## Search over pressure for a wanted volume per atom of Zr3TiO8 (I4/mmm)

Calculations with rigid-ion Morse in LAMMPS were used to find the pressure at which Zr3TiO8 (I4/mmm) has a volume per atom of 10.712 Å³, within 0.010 Å³. The answer has to be looked for among 0, 2, 4 and 6 GPa, since runs are possible at these settings only.

The first run, at 0 GPa, gave 10.787 Å³. It is known that pressure lowers the volume per atom. With the current value too high, the search was therefore moved to 4 GPa, where 10.640 Å³ was found. A linear estimate from the last two runs puts the target at about 2.0 GPa, so the nearest setting available, 2 GPa, was used next. It gave 10.712 Å³. This lies within the tolerance, and the search was stopped after three runs.